Biaxial strain in the (001) plane as a control on the maximum atomic spin moment of MnCuAs (P4/nmm)

The task is to find the biaxial strain in the (001) plane at which the maximum atomic spin moment of MnCuAs (P4/nmm) reaches 3.10 μB, within 0.02 μB, using PBE calculations in GPAW. Only the settings -3, -1.5, 0, +1.5 and +3 % were available for the runs.

At 0 %, the first run yields 3.31 μB. Since the value is above the target and a single run gives no direction, a second run follows at +3 %, giving 3.49 μB. The last two runs, joined by a straight line, point to about -3.5 %. The run is made at -3 %, the nearest available setting, with a result of 3.10 μB. Here the target of 3.10 μB is met within the tolerance, after three runs in total.